At which biaxial strain in the (100) plane does the in-plane stress of GaIn3As3P (Pm) reach -2.152 GPa, within 0.200 GPa? PET-MAD-S 1.6+D3(BJ) calculations in UPET are used to find out. Runs are restricted to -2.4, -1.2, +1.2 and +2.4 %, with no intermediate settings possible.

We start at -1.2 % and obtain -0.994 GPa. The current value is too high. It is known that more stretching needs more tensile stress. Accordingly, -2.4 % comes next and yields -2.082 GPa. This meets the target within the tolerance, which ends the search.